# Searching crystals of space group P4/nmm for a given elastic constant C13

Which of 9 crystals of space group P4/nmm has an elastic constant C13 of 128.3 GPa, within 4.0 GPa? This is answered by calculating the elastic constant C13 of one candidate at a time, with MACE-MPA-0 in MACE. Earlier calculations give the volume per atom for every candidate, as shown in the following table.

| candidate | volume per atom (Å³) |
|---|---|
| VMnP | 11.776 |
| KLaHfO4 | 16.163 |
| SmAuSi | 21.885 |
| LiGdSO | 16.391 |
| ZrHfN2 | 11.957 |
| NiWGe | 13.390 |
| FeRu | 12.763 |
| PdIrGe | 16.117 |
| NaMnP | 17.089 |

Within crystals of space group P4/nmm, previous results show an opposite trend between the two properties: as the volume per atom increases, the elastic constant C13 mostly decreases. The next candidate is chosen with this in mind.

The first candidate is FeRu, and its elastic constant C13 comes out as 179.9 GPa.

Too high, so the next choice is PdIrGe, whose volume per atom is larger (16.117 Å³). The result is 121.2 GPa.

To bring the result up, the search picks a crystal with a smaller volume per atom: NiWGe (13.390 Å³). It gives 142.7 GPa.

This search did not find a matching crystal in three runs. Its results, read together with the search rule, place the wanted volume per atom between 13.390 Å³ and 16.117 Å³. No untried candidate has a volume per atom within those bounds. The closest value obtained was 121.2 GPa, for PdIrGe.